Problem: which of 8 films that contain arsenic has an ionisation energy of 6.556 eV within 0.020 eV? The ionisation energy is calculated one candidate at a time with r2SCAN in the unnamed plane-wave code.

The mean nearest-neighbour distance of each candidate is known from earlier calculations and is listed below.

```
candidate	crystal structure	film	mean nearest-neighbour distance (Å)
GaIn2AsP2(010)	Cc	6.2 Å	2.4186
KNa2AsO4(100)	I-42m	11.5 Å	1.9579
Be5Sn5As4P6(110)	–	10 Å, As at the surface	2.2524
CdPbAsP(010)	Cc	8.6 Å	2.5877
PdAsSe(110)	P2_13	4.3 Å	2.4040
Al2In3As5(11-20)	R3m	8.4 Å	2.5265
Sr2Au2AsP(11-20)	P-6m2	4.4 Å	2.6391
Al3InSb3As(11-20)	R3m	8.7 Å	2.5760
```

For films that contain arsenic, earlier results indicate that the ionisation energy is mostly lower where the mean nearest-neighbour distance is larger. The search uses this as a guide. Run 1: Be5Sn5As4P6(110), 5.124 eV. Too low. Next: KNa2AsO4(100), with a smaller mean nearest-neighbour distance (1.9579 Å). Result: 6.569 eV. This crystal is the one sought, and the search ends after two runs.